Problem: find the biaxial strain in the (001) plane for which the maximum atomic spin moment of VPtTe4 (P2/m) is 1.556 μB, within 0.002 μB. Method: calculations with PBEsol, carried out in VASP 6.6.1. Keep in mind that the crystal can be computed at -2.4, -1.2, 0, +1.2 and +2.4 % only.

The first run, at 0 %, gives 1.564 μB.
This is too high, and a single run does not show which way to go, so a second run is made at -2.4 %. It gives 1.550 μB.
The linear estimate from the last two runs is about -1.4 %. The closest setting we can use is -1.2 %, and there the result is 1.555 μB.
This is within the tolerance of the target, so the search ends here.

The runs described so far are summarised in the following table, in the order they were made.

| strain (%) | max. spin moment of an atom (μB) |
|---|---|
| 0 | 1.564 |
| -2.4 | 1.550 |
| -1.2 | 1.555 |